At what pressure does the lattice parameter a of WMoO6 (I4/mmm) reach 5.3204 Å, to within 0.0020 Å? We answer this with LDA calculations in SIESTA. Calculations are available only at 0, 2.5, 5 and 7.5 GPa, so the answer has to be one of these settings.

We begin at 0 GPa and obtain 5.3380 Å. At present the result is too high. We know that pressure usually shortens the lattice parameters, and this points towards 2.5 GPa. That setting gives 5.3213 Å. This lies within the tolerance, so 5.3204 Å counts as reached after two runs in total.